Calculations with PBEsol in VASP 6.6.1 are used to determine the biaxial strain in the (100) plane at which SrHfBi2Sb2 (Aem2) has a volume per atom of 28.745 Å³, within 0.070 Å³. Runs can be carried out at -1.5, 0, +1.5 and +3 %, and at no other settings.

For the first run, at 0 %, the value obtained is 29.216 Å³. As the result is too high and stretching a crystal usually gives it more volume, the search moves to −1.5 %. That run gives 28.787 Å³. This lies within the tolerance, and the search ends.